# Search over biaxial strain in the (11-20) plane for the target mean nearest-neighbour distance of WO3 (P6/mmm)

This memo records a search for the biaxial strain in the (11-20) plane at which WO3 (P6/mmm) has a mean nearest-neighbour distance of 1.923 Å, within 0.002 Å, using optB88-vdW in CP2K. The set of permitted settings is -2.4, -1.2, 0, +1.2 and +2.4 %. Runs outside this set are not possible.

The first run, at -2.4 %, gives 1.876 Å. Status: too low. Because stretching a crystal usually moves its atoms apart, the search moves to -1.2 %, which yields 1.890 Å. A straight line through the last two runs reaches the target at about +1.6 %. The nearest available setting is +1.2 %, which gives 1.914 Å. Drawing a straight line through the last two points puts the target near +2.1 %. The run at +2.4 %, the closest available setting, gives 1.923 Å. This is within tolerance of the target, and the search ends.

The following table records each run described above, in the order performed.

| strain (%) | mean nearest-neighbour distance (Å) |
|---|---|
| -2.4 | 1.876 |
| -1.2 | 1.890 |
| 1.2 | 1.914 |
| 2.4 | 1.923 |